### Worked example: tuning the maximum zone-centre phonon frequency without LO shift of Al4B4As3PN4 (P-6m2) through the biaxial strain in the (0001) plane

The task in this exercise is to find the biaxial strain in the (0001) plane that brings the maximum zone-centre phonon frequency without LO shift of Al4B4As3PN4 (P-6m2) to 974.22 cm⁻¹, to within 10.00 cm⁻¹, using PBE+D3(BJ) as implemented in the unnamed code. Calculations are available only at the following settings: 0, +1.5, +3 and +4.5 %.

At +4.5 %, the first result is 841.41 cm⁻¹. Here the first result is too low, and it came from an extreme setting. That leaves settings on one side only. Taking +3 % next, we obtain 892.48 cm⁻¹. From a linear estimate based on the last two results, the target lies near +0.6 %. At 0 %, the closest setting, the result is 1003.42 cm⁻¹. The results at 0 % and +3 % bracket the target. At +1.5 %, in between, we obtain 946.43 cm⁻¹. Here the search ends without success. The results for 0 % and +1.5 %, two neighbouring settings, bracket the target of 974.22 cm⁻¹, and neither is close enough. We report +1.5 % as the closest, with 946.43 cm⁻¹. A straight line between the two would reach the target at about +0.8 %.